The task is to find the biaxial strain in the (001) plane at which InCu7O4 (C2/m) has a maximum zone-centre phonon frequency without LO shift of 646.22 cm⁻¹. A deviation of 0.40 cm⁻¹ is allowed. Each run uses PBEsol in the unnamed code. Settings in between cannot be run. The allowed settings are 0, +0.75, +1.5 and +2.25 %.

We begin with +1.5 %. This gives 648.57 cm⁻¹.

The result is above the target. We do not yet know the direction. A second run at +2.25 % gives 646.45 cm⁻¹. The value lies within the tolerance. We stop after two runs.